## Search over biaxial strain in the (0001) plane for a specified band gap of YAlO3 (R-3c)

This memo sets out a search for the biaxial strain in the (0001) plane giving YAlO3 (R-3c) a band gap of 4.874 eV within 0.010 eV, using PW91 calculations in Quantum ESPRESSO. Calculations can only be run at the following settings: 0, +0.5, +1 and +1.5 %.

A first calculation at 0 % yields 5.081 eV. Because the first setting was at the edge of the range and its value was too high, the remaining settings all lie in one direction. +0.5 % follows and returns 5.029 eV.

The change was in the right direction but insufficient, so we went on to +1 %, which gives 4.955 eV. On a linear estimate the target lies at roughly +1.55 %, so the next run was at +1.5 %. It gives 4.867 eV. This meets the target of 4.874 eV within tolerance. The search is complete after four runs.